Goal: find one of 11 crystals of space group Cm with a minimum direct gap of 0.612 eV, within 0.100 eV. Candidates are calculated one by one with PBE in VASP 6.6.1. Below is the formation energy for each candidate. These values come from earlier calculations.

\begin{tabular}{lr}
\hline
candidate & formation energy (eV/atom) \\
\hline
AlGa4Sb3AsP & -0.227 \\
Si3Sn2C5 & 0.232 \\
Ge2Sb2Te3Se2 & -0.111 \\
B5AsP2N2 & -0.223 \\
Al2WSnO8 & -2.290 \\
LaYO3 & -3.483 \\
MgCdSn2O6 & -1.678 \\
Zn3HgSe2S2 & -0.567 \\
Si5Ge7 & 0.018 \\
SnPb2SeS2 & -0.502 \\
Zr2HfGeO8 & -2.970 \\
\hline
\end{tabular}

Earlier results for crystals of space group Cm show that those with a higher formation energy mostly have a smaller minimum direct gap. This guides the choice.

Candidate 1 is AlGa4Sb3AsP, with a result of 0.176 eV. This is too low. So a crystal with a lower formation energy is next: Zn3HgSe2S2, with -0.567 eV/atom. It gives 0.592 eV. This is the one that was looked for. The search stops after two runs.